Biaxial strain in the (0001) plane required for a target volume per atom in MoC (WC type)

The question considered is which biaxial strain in the (0001) plane brings the volume per atom of MoC (WC type) to 10.509 Å³, with a tolerance of 0.020 Å³. It is answered by r2SCAN calculations in VASP 6.6.1. Results exist for the settings -0.75, 0, +0.75 and +1.5 % only. Intermediate settings were not computed.

Starting at 0 %, the value obtained is 10.375 Å³.

As stretching a crystal usually gives it more volume, and the value obtained so far was too low, the search continued with +1.5 %. The result was 10.628 Å³.

On a straight line through the last two results, the target lies at approximately +0.79 %. At +0.75 %, the closest available setting, the value is 10.501 Å³.

This value lies within the tolerance of the target, and the search stops after three runs.

The runs described above are listed in the table below in the order in which they were carried out.

\begin{tabular}{lr}
\hline
strain (\%) & volume per atom (Å³) \\
\hline
0 & 10.375 \\
1.5 & 10.628 \\
0.75 & 10.501 \\
\hline
\end{tabular}